The task is to find the share of Li replaced by Na at which LiGaSeS (P3m1) has a volume per atom of 20.058 Å³, to within 0.100 Å³. Calculations with PBE, performed in GPAW, provide the answer. The setup permits calculations at 0, 33.3, 66.7 and 100 %, and no other values can be chosen.

A first calculation is made at 33.3 %. The result is 19.215 Å³. The result falls short of the target. With only one run, the direction is not yet known, so 66.7 % is tried next, giving 20.068 Å³. The result falls within the tolerance, and the search stops after two runs.